We look for the pressure that brings the lattice parameter a of MgTiO3 (R-3) to 5.0379 Å, within 0.0030 Å, using rigid-ion Morse calculations in LAMMPS 22 Jul 2025. The accessible settings are limited to 0, 2.5, 5 and 7.5 GPa.

First run: 0 GPa, giving 5.0959 Å. The result so far is too high. As pressure usually shortens the lattice parameters, the search moves to 5 GPa, which yields 5.0550 Å. By a straight line through the last two points, the target lies at about 7.1 GPa. 7.5 GPa is nearest and gives 5.0366 Å. The result is close enough to 5.0379 Å, and the search is complete after three runs.